A search of crystals that contain tungsten for a given transverse speed of sound

Which of the 10 crystals that contain tungsten has a transverse speed of sound of 3.080 km/s? A result within 0.050 km/s is accepted, and the transverse speed of sound is obtained for each candidate separately from PBEsol calculations in the unnamed plane-wave code.

The following values of the mean nearest-neighbour distance are available from earlier calculations.

| candidate | structure | mean nearest-neighbour distance (Å) |
|---|---|---|
| W4Si7Ge | Imm2 | 2.5874 |
| NbWO4 | Cmmm | 1.9901 |
| Ni8W | I4/mmm | 2.4736 |
| NbW4Mo | C2/m | 2.7332 |
| Ti3Zn2W | P4/mmm | 2.6959 |
| Hf2WCN2 | P3m1 | 2.2161 |
| NbWC | P3m1 | 2.1317 |
| TiWGe | P-62m | 2.5833 |
| Pt4W | I4/m | 2.7289 |
| Hf2WC3 | I4/mmm | 2.2088 |

Earlier results for crystals that contain tungsten show that those with a larger mean nearest-neighbour distance mostly have a lower transverse speed of sound. This is used to guide the choice of the next candidate.

1. For TiWGe, taken first, the transverse speed of sound comes out as 2.548 km/s.
2. Since the result falls short of the target, the next candidate should have a smaller mean nearest-neighbour distance. Ni8W is chosen (2.4736 Å), and 3.051 km/s is obtained.

For Ni8W, a value of 3.051 km/s is found, which meets the target. The search is therefore complete after two runs.